The target is a volume per atom of 15.96 Å³ for TaW4 (C2/m), within 0.04 Å³. The setting to vary is the biaxial strain in the (001) plane. Each run uses PBE in CP2K 2026.2. Runs are possible only at -2.4, -1.2, 0, +1.2 and +2.4 %.

At 0 %, the first run gives 16.35 Å³. The result is too high. Recall that stretching a crystal usually gives it more volume. We therefore try -2.4 % and get 15.96 Å³. That is close enough. The search took two runs.